Using PBE in GPAW, I looked for the thickness of a film with (11-20) faces that brings the ionisation energy of Al2CS (R3m) to 4.841 eV, to within 0.008 eV. Keep in mind that we can run it at 3.5, 6.9, 10.4 and 13.8 Å, and at no other setting.

The first run was at 13.8 Å, with a result of 4.741 eV. Next comes 10.4 Å, with a result of 4.766 eV. The reason for this choice is that the first run, at an end of the available settings, gave a value that was too low, which leaves only one side open.

That is an improvement, but not yet enough, so the next setting was 3.5 Å, further in the same direction. It gave 4.892 eV. The results at 3.5 Å and 10.4 Å bracket the target, so the next run was at 6.9 Å. It gave 4.846 eV. This result is close enough to 4.841 eV, so no further runs are needed. The search took four runs in total.